Among 10 crystals of space group P3m1 that contain germanium, we look for one with a density of 4.08 g/cm³, within 0.20 g/cm³, calculating the density with LDA in VASP for one candidate at a time.

Below, the candidates are listed together with their known mean atomic mass.

| candidate | mean atomic mass (u) |
|---|---|
| Hf2GeSnC2 | 95.4 |
| SiGe | 50.4 |
| BaAlGeH | 59.5 |
| Si5Ge | 35.5 |
| NbSi3Ge2C2 | 43.3 |
| Si7GeSnC7 | 29.5 |
| Ge3Sn | 84.1 |
| Si2GeSn | 61.9 |
| Ti2GeSnC2 | 51.8 |
| Pd3Pt2Ge2Sn3 | 121.1 |

In earlier results for crystals of space group P3m1 that contain germanium, candidates with a higher mean atomic mass mostly also had a higher density, so we let the mean atomic mass steer the search.

The search starts with Ge3Sn, which gives 5.61 g/cm³.

Being above the target, this calls for a candidate with a lower mean atomic mass. Si2GeSn, at 61.9 u, gives 4.37 g/cm³.

Drawing a straight line through the last two points, we expect the target at a mean atomic mass of roughly 56.7 u. BaAlGeH, at 59.5 u, is the nearest of those remaining and gives 4.90 g/cm³.

The result for BaAlGeH moved away from the target, against the rule of thumb, so the mean atomic mass is not all that matters here. We continue the search. To bring the result down, we pick a crystal with a lower mean atomic mass, namely SiGe (50.4 u), and obtain 4.00 g/cm³.

This meets the target of 4.08 g/cm³ within the tolerance, so the search ends with this crystal.